### Which biaxial strain in the (001) plane gives TiVCo2 (Pmm2) the wanted density of states near the Fermi level

Question: which biaxial strain in the (001) plane brings the density of states near the Fermi level of TiVCo2 (Pmm2) to 1.157 states/eV per atom, within 0.010 states/eV per atom? Method: PBE in GPAW. Only -1.2, 0, +1.2 and +2.4 % can be used as settings.

The search starts at 0 %. The result there is 1.249 states/eV per atom. The value lies above the target. A second point is needed. At +2.4 %, the result is 1.458 states/eV per atom.

The next setting comes from a straight line through the last two runs, which gives about −1.1 %. The nearest available choice is −1.2 %. The run there gives 1.163 states/eV per atom. The search ends here, after three runs. The result is within the tolerance.

Runs, in the order performed:

```
strain (%),DOS within 0.2 eV of the Fermi level (states/eV per atom)
0,1.249
2.4,1.458
-1.2,1.163
```